### W3Si4Ge2 (Cm): determination of the biaxial strain in the (100) plane that yields a specified volume per atom

The target is a volume per atom of 14.40 Å³ ± 0.03 Å³ for W3Si4Ge2 (Cm). The biaxial strain in the (100) plane is varied, and each setting is evaluated with PET-OMat-S in UPET 0.3.1. Runs can be carried out at 0, +0.75, +1.5 and +2.25 % and at no other settings.

The first run, at +1.5 %, gave 14.58 Å³. As the result is too high and stretching a crystal usually gives it more volume, the search was moved accordingly. With 0 %, 14.23 Å³ was obtained. Joining the last two results by a straight line puts the target at roughly +0.73 %. At +0.75 %, the nearest available setting, the result was 14.40 Å³. This is within the tolerance of the target, and the search was ended after three runs.

The following table collects every run described in this section, ordered as they were made.

```
strain (%)  volume per atom (Å³)
1.5                        14.58
0                          14.23
0.75                       14.40
```